## Search over share of S replaced by Se for a chosen mean nearest-neighbour distance in Na3SbS4 (I-43m)

Runs with r2SCAN in the unnamed plane-wave code are used to locate the share of S replaced by Se at which the mean nearest-neighbour distance of Na3SbS4 (I-43m) equals 2.5900 Å, within 0.0020 Å. Only the following settings are open for runs: 0, 25, 50, 75 and 100 %.

Run 1, at 25 %, gives 2.5772 Å.

Below target. To find the direction, a second run at 50 %: 2.5899 Å. The run at 50 % gives 2.5899 Å, which meets the target. Runs made: two runs.